Among 10 crystals of four elements, a crystal with a formation energy of -1.089 eV/atom is sought, with a tolerance of 0.100 eV/atom. Each candidate is calculated in turn, using r2SCAN in the unnamed code.

Earlier calculations provide the mean nearest-neighbour distance of the candidates. The following table summarises them.

```
candidate,mean nearest-neighbour distance (Å)
Y2TaN3O (Immm),2.062
Li5HfAs2N (P4/mmm),2.240
HfTaNb2N4 (P4mm),2.208
Sc3Ga4InO12 (C2/m),1.969
SiGe4Sn2Pb (Pm),2.552
Sr3Ti2RuO9 (P4/mmm),2.110
CaHf2SnO6 (Amm2),2.057
Ba2YCu3O7 (Pmmm),2.073
MgZn3SeS3 (P3m1),2.366
Ti6GaSiB (P-6),2.494
```

For crystals of four elements, earlier results link mean nearest-neighbour distance and formation energy. Those with a larger mean nearest-neighbour distance mostly have a higher formation energy. This relation guides the choice. The search starts with Ti6GaSiB, which gives -0.600 eV/atom. Since the result is too high, MgZn3SeS3 is chosen next for its smaller mean nearest-neighbour distance of 2.366 Å. It yields -1.111 eV/atom. This value is within the tolerance. The search thus ends after two runs with this crystal.